A series of PBEsol calculations in GPAW was undertaken to establish the pressure at which the lattice parameter a of Al3GaTe4 (I422) lies within 0.0200 Å of 7.7448 Å. Runs are possible at 0, 1.5, 3 and 6 GPa and at no other settings.

The initial run was made at 0 GPa and produced 7.9858 Å. It is established that pressure usually shortens the lattice parameters. Given that the value so far is too high, the next setting to examine is 1.5 GPa, and its result is 7.8457 Å.

A linear estimate from the last two results places the target at about 2.6 GPa. The run was made at 3 GPa, the closest setting available, and yielded 7.7327 Å. The result is within the tolerance, so no further runs are required.